Among 13 crystals that contain germanium, I wanted one with a mean nearest-neighbour distance of 2.65 Å, to within 0.04 Å. The mean nearest-neighbour distance was calculated with rSCAN in VASP 6.6.1 for one candidate at a time.

I had the mean atomic mass for every candidate beforehand. Here it is:

| candidate | structure | mean atomic mass (u) |
|---|---|---|
| GeBiSbTe4 | I-4m2 | 130.5 |
| Si3Ge3N8 | R-3m | 29.6 |
| CaAgGe | P-62m | 73.5 |
| Ge2SnO6 | C2 | 40.0 |
| FeCoSiGe | P2_1 | 53.9 |
| Mg2SiGeO6 | C2/m | 24.5 |
| TiVSiGe | Pmm2 | 49.9 |
| Si7Ge | Pmm2 | 33.7 |
| MgGeCS | Pmm2 | 35.3 |
| Sc2GeTe2Se2 | R-3m | 82.2 |
| Si3GeO8 | Cmmm | 23.7 |
| SiGe | Pmma | 50.4 |
| Si2GeSnO8 | Pmmm | 31.3 |

Among crystals that contain germanium, a higher mean atomic mass has mostly gone with a larger mean nearest-neighbour distance in earlier results, so I let that guide which candidate to try.

For Mg2SiGeO6, the first one I calculated, the mean nearest-neighbour distance is 1.87 Å.

That is too low, so next is a crystal with a higher mean atomic mass: Sc2GeTe2Se2, with 82.2 u. It gives 2.67 Å.

Done: Sc2GeTe2Se2 gives 2.67 Å, which is within tolerance, after two runs in total.